Finding the strain along [010] under uniaxial stress that gives ThO2 (Pnma) the wanted uniaxial stress

I ran PET-MAD-S 1.6 in UPET to find the strain along [010] under uniaxial stress at which ThO2 (Pnma) reaches a uniaxial stress of -3.45 GPa. The tolerance was 0.30 GPa. I can only run it at -2, -1, +1 and +2 %.

At +1 %, the first result is 1.94 GPa. The current value is too high. The relevant fact here is that more stretching needs more tensile stress. Following it, the next setting is -1 %. That run gives -1.24 GPa. A linear estimate through the last two runs points to about -2.4 %. -2 % is the nearest setting available, and it gives -3.28 GPa. That is close enough to the target of -3.45 GPa, and I stopped there.